Matching a wanted band gap within crystals that contain aluminium

We search 15 crystals that contain aluminium for a band gap of 3.01 eV, within 0.10 eV. Each candidate is calculated in turn with rev-vdW-DF2 in CP2K 2026.2. A separate relaxation with PBE gave the crystal structures used here.

We already know the mean atomic mass of every candidate. The values are listed here.

| candidate | mean atomic mass (u) |
|---|---|
| YAl4GaN6 (Cm) | 29 |
| AlCu (R-3m) | 45 |
| ScAl2InN4 (R-3m) | 34 |
| Al6AsP5 (Pmm2) | 33 |
| Ta4AlGeC2 (P-6m2) | 106 |
| Al2SiGeO7 (Cm) | 24 |
| ScAl2BN4 (Pm) | 21 |
| Al6PN5 (Cm) | 22 |
| AlIn2BN4 (Cm) | 40 |
| TaNbAl10 (P312) | 45 |
| Al2GaBN4 (Aem2) | 24 |
| SrAl2Ga2 (I4/mmm) | 56 |
| Hf4AlGeC2 (P-6m2) | 105 |
| Al4As3N (I-42m) | 43 |
| AlInAs2 (Ima2) | 73 |

Among crystals that contain aluminium, earlier results link a higher mean atomic mass to a smaller band gap in most cases. This guides the search.

We start with Ta4AlGeC2. The calculated band gap is 0.00 eV. The result is too low. We turn to a lower mean atomic mass and choose AlIn2BN4 (40 u). It yields 0.57 eV. The value falls short of the target. A lower mean atomic mass is called for. ScAl2BN4 has 21 u and gives 3.06 eV. This meets the target of 3.01 eV, so the search ends here.